# Search among crystals of space group Cm for a wanted formation energy

One candidate at a time, the formation energy is calculated with PBEsol in VASP 6.6.1 until one of 12 crystals of space group Cm gives -1.4568 eV/atom within 0.0900 eV/atom. Known volume per atom per candidate, taken from previous calculations:

| candidate | volume per atom (Å³) |
|---|---|
| Zr3HfTi2N4 | 13.09 |
| MgTaVO6 | 11.63 |
| MgMnTeSe | 21.95 |
| Sn2Sb2Te3Se2 | 30.57 |
| MgZn6CdO8 | 12.35 |
| In2BiSbSe2S2 | 25.43 |
| Al2Se2S | 23.40 |
| Ag4TeSe3S2 | 19.90 |
| ScIn3O6 | 12.91 |
| HfTi5C3N3 | 10.01 |
| Ti2TaNbSi8 | 14.25 |
| ZrSi2GeO8 | 10.50 |

For crystals of space group Cm, volume per atom and formation energy have mostly risen together in earlier results: a larger volume per atom, a higher formation energy. Candidates are picked accordingly.

The first candidate, Sn2Sb2Te3Se2, gives -0.2021 eV/atom.

The result is too high. The next candidate is MgMnTeSe, with a smaller volume per atom of 21.95 Å³. It gives -0.5429 eV/atom.

A smaller volume per atom should lower the result. Candidate Ti2TaNbSi8 (14.25 Å³) gives -0.5535 eV/atom.

Since the value is above the target, HfTi5C3N3 follows, with its smaller volume per atom of 10.01 Å³. It gives -1.4536 eV/atom.

The target was -1.4568 eV/atom, and this crystal meets it. Search stopped after four runs.